The aim was to find the biaxial strain in the (0001) plane for which Mo2Te3Se (P3m1) has a minimum direct gap of 0.745 eV, to a tolerance of 0.010 eV. Calculations were carried out with rev-vdW-DF2 in VASP 6.6.1. Runs are available at -1.2, 0, +1.2 and +2.4 % and at no other settings.

The first calculation, at +2.4 %, gave 0.660 eV.

An extreme setting was used for the first run, and its value fell short of the target. The remaining candidates therefore all lay to one side of it. Moving to +1.2 % gave 0.747 eV.

With 0.747 eV at +1.2 %, the target was met. In total, two runs were required.

Interpolating between the runs, exactly 0.745 eV would be reached at about +1.23 %.